This entry records a search for the pressure at which CaCd2P2 (P-3m1) has a lattice parameter a of 4.227 Å, to within 0.009 Å. All runs use PBE in Quantum ESPRESSO. It should be recorded that runs were possible at 0, 1.5, 3 and 6 GPa and at no other settings.

At 6 GPa, the result was 4.208 Å.

It is known that pressure usually shortens the lattice parameters. As the present value is too low, the search moved to 1.5 GPa, which gave 4.282 Å.

With the target between the values at 1.5 GPa and 6 GPa, the intermediate setting 3 GPa was tried. It gave 4.255 Å.

The target of 4.227 Å is bracketed by the results for 3 GPa and 6 GPa, which are neighbours among the available settings. Both miss the tolerance, so no setting is accepted. The result for 6 GPa is the closest, at 4.208 Å. By linear interpolation the target would be reached at about 4.8 GPa.